Selecting from films that contain nickel by maximum atomic spin moment

Among 9 films that contain nickel, we look for one with a maximum atomic spin moment of 2.97 μB within 0.06 μB. PBE calculations in SIESTA handle one candidate after the other. The table below shows the density of states near the Fermi level of each candidate, as found in earlier calculations.

| candidate | crystal structure | film | DOS within 0.2 eV of the Fermi level (states/eV per atom) |
|---|---|---|---|
| Ni5Pd(100) | C2/m | 12.4 Å | 1.83 |
| NiPd(100) | C2/m | 13.0 Å | 1.67 |
| NiPt(110) | P4/mmm | 3.8 Å | 1.58 |
| FeNiB2(010) | Amm2 | 4.4 Å | 0.71 |
| FeNi(10-10) | R-3m | 4.4 Å | 1.15 |
| Co2Ni2Cu(001) | – | 12 Å, Co at the surface | 1.15 |
| CoNiPt2(110) | Pmmm | 6.5 Å | 1.36 |
| NiCu(11-20) | R-3m | 5.0 Å | 1.26 |
| Co2Ni3Cu2(11-20) | R3m | 6.2 Å | 1.17 |

For films that contain nickel, earlier results link a higher density of states near the Fermi level to a smaller maximum atomic spin moment in most cases, and the choice of the next candidate follows this trend.

The first candidate is NiPt(110), with a maximum atomic spin moment of 0.90 μB.

The result falls short of the target. We pick FeNi(10-10), with a lower density of states near the Fermi level of 1.15 states/eV per atom, and obtain 3.00 μB.

With this result inside the tolerance, the search is complete.